### Screening crystals that contain gallium for a target mean nearest-neighbour distance

In this exercise we look among 11 crystals that contain gallium for one with a mean nearest-neighbour distance of 2.566 Å, within 0.030 Å. The mean nearest-neighbour distance is calculated for one candidate at a time with AM05 in Quantum ESPRESSO.

The following table shows the known mean atomic mass of all candidates.

```json
[
  {"candidate": "GaAlSb2", "structure": "R3m", "mean atomic mass (u)": 85},
  {"candidate": "GaInSbAs", "structure": "R3m", "mean atomic mass (u)": 95},
  {"candidate": "GaN", "structure": "rock salt", "mean atomic mass (u)": 42},
  {"candidate": "AlGaIn2S6", "structure": "P-6m2", "mean atomic mass (u)": 52},
  {"candidate": "Al2GaP3", "structure": "Imm2", "mean atomic mass (u)": 36},
  {"candidate": "GaInSb2", "structure": "P-4m2", "mean atomic mass (u)": 107},
  {"candidate": "AlGaIn2AsP3", "structure": "Amm2", "mean atomic mass (u)": 62},
  {"candidate": "GaP", "structure": "wurtzite", "mean atomic mass (u)": 50},
  {"candidate": "GaN", "structure": "wurtzite", "mean atomic mass (u)": 42},
  {"candidate": "GaAlN2", "structure": "P3m1", "mean atomic mass (u)": 31},
  {"candidate": "Ga2PN", "structure": "P3m1", "mean atomic mass (u)": 46}
]
```

Since earlier results for crystals that contain gallium show that those with a higher mean atomic mass mostly have a larger mean nearest-neighbour distance, we let the mean atomic mass guide our choice. The first candidate is GaInSb2, and the calculation gives 2.711 Å. The result lies above the target. Following the rule of thumb, we pick a crystal whose mean atomic mass is lower, namely GaInSbAs (95 u), and obtain 2.553 Å. With this result the search is over, because this crystal is the one being sought.